We determine, through calculations with HSE12 in VASP, the pressure at which the mean nearest-neighbour distance of AlAgS2 (I-42d) equals 2.3200 Å within 0.0020 Å. Runs were possible at 0, 1, 2 and 3 GPa and at no other settings, which limits the question to these points.

The first run, at 0 GPa, gives 2.3344 Å.

The value so far was too high. Because pressure usually brings the atoms closer together, the next run used 1 GPa, which gave 2.3249 Å.

Continuing in the same direction, a run at 2 GPa gives 2.3157 Å, since the last step had not gone far enough.

The target of 2.3200 Å falls between the results for 1 GPa and 2 GPa, and since no setting lies between these two, the search stops here without success. Of the pair, 2 GPa comes closest, at 2.3157 Å. A linear estimate between the two gives about 1.5 GPa.